Determination of the biaxial strain in the (0001) plane required for a target band gap in TiMnO3 (R-3)

The aim was to identify the biaxial strain in the (0001) plane at which TiMnO3 (R-3) has a band gap of 1.148 eV, within 0.010 eV. To this end, AM05 calculations were carried out with SIESTA 5.4.2. The atomic positions and cell parameters had been optimized with r2SCAN before these calculations were performed. Only the settings -4.5, -3, -1.5 and 0 % could be sampled in the calculations.

The search was started at 0 %, where 1.386 eV was found. The first run sat at the edge of the available settings and exceeded the target. The search therefore moved inward to −3 %, where the result was 1.243 eV. A linear estimate based on the last two results places the target near −5.0 %. The closest available setting is −4.5 %, at which 1.153 eV was obtained. The condition is fulfilled at −4.5 %, where 1.153 eV was found. In total, three runs were required.